Here, 14 crystals that contain carbon are candidates. One of them should have a Young's modulus of 339.1 GPa, within 10.0 GPa. The candidates are calculated one by one with PET-OMAD-S, using UPET 0.3.1. Earlier work provides formation energy for each candidate, as listed in the following table.

```
candidate   structure  formation energy (eV/atom)
Si4SnC5           R3m                        0.05
ZrTiW2C4         C2/m                       -0.50
SnPb2C           P3m1                        0.80
Hf2AlC           R-3m                       -0.71
Si8GeC           Imm2                        0.15
TiTa5C6         P-3m1                       -0.75
Hf3CN2         P6_322                       -1.56
Sc2Cd2P2C       P-6m2                       -0.33
Ga4C3            R-3m                        0.51
TaNb4C5         P-6m2                       -0.25
TiTa2Nb2C5         Cm                       -0.75
ZrHf2CN2         Imm2                       -1.69
Ta3W2C5        I4/mmm                       -0.32
Zr4SiC           Imma                       -0.42
```

Among crystals that contain carbon, a higher formation energy has mostly been found together with a lower Young's modulus. The choice of candidates is guided by this.

First, Ga4C3 is calculated. The result is 221.2 GPa. The value is too low. The next candidate, Si4SnC5, has a lower formation energy (0.05 eV/atom). For it, 345.0 GPa is obtained. This crystal meets the requirement. The search is finished after two runs.